This record covers a search among 10 films that contain nitrogen for an electron affinity of 4.59 eV within 0.09 eV. The electron affinity of each candidate was calculated individually, using HSE06@PBE in GPAW 26.7.0. The crystal structures had been relaxed with PBE beforehand.

Previously calculated band gaps of the candidates are listed below.

```
candidate             crystal structure                    film  band gap (eV)
AlN(0001)                      P6_3/mmc                  18.8 Å            4.3
Ge2N2O(110)                        Imm2                   5.9 Å            2.6
Ge2SiN4(010)                     P2_1/m                   4.6 Å            1.6
Al5B5P2N8(11-20)                      –   7 Å, P at the surface            2.8
LiPN2(110)                        I-42d                   8.1 Å            4.4
AlGa2N3(010)                       Imm2                  14.3 Å            3.3
Ga5In10As11N4(11-20)                  –  11 Å, N at the surface            0.4
MgGeN2(100)                      Pna2_1                  11.1 Å            2.5
Ga2InN3(010)                         Cm                  15.0 Å            1.7
GaInN2(010)                      Pmc2_1                  11.8 Å            1.3
```

The choice was guided by earlier results for films that contain nitrogen, among which a larger band gap mostly went with a smaller electron affinity. The search started with Ga2InN3(010), which gave 4.36 eV. Too low. The next candidate, GaInN2(010), had a smaller band gap (1.3 eV) and gave 4.58 eV. The requirement was met, and no further crystals were examined.